Reaching a target mean nearest-neighbour distance in In2Ni3Cu (P-6m2) by varying the biaxial strain in the (0001) plane

Which biaxial strain in the (0001) plane gives In2Ni3Cu (P-6m2) a mean nearest-neighbour distance of 2.4976 Å, within 0.0010 Å? We find out by calculation with PBEsol in Quantum ESPRESSO. Only the settings -1, -0.5, 0, +0.5 and +1 % are open to us.

The first run, at 0 %, gives 2.4855 Å. At this point the value is too low. A known fact helps here: stretching a crystal usually moves its atoms apart. It points the search toward +0.5 %. The value for +0.5 % is 2.4913 Å. Fitting a straight line to the last two runs gives about +1.04 %. So the next run is at +1 %. It gives 2.4970 Å. This falls within the tolerance. No further runs are needed.